### Finding the pressure that gives GaAlSb2 (P-4m2) the wanted lattice parameter a

The question is simple to state: what pressure gives GaAlSb2 (P-4m2) a lattice parameter a of 4.25 Å, to within 0.01 Å? Calculations with PBEsol+D3(BJ) in GPAW 26.7.0 provide the answer. For this question, I am limited to 0, 2, 4 and 6 GPa.

The first run, at 0 GPa, gives 4.30 Å.

My result is too high at this point. Since pressure usually shortens the lattice parameters, the next setting should be 4 GPa. It gives 4.21 Å.

If I draw a straight line through the last two results, it meets the target near 2.2 GPa. I run the closest available setting, 2 GPa, and obtain 4.25 Å.

This result lies within the tolerance of the target value, so no further run is needed.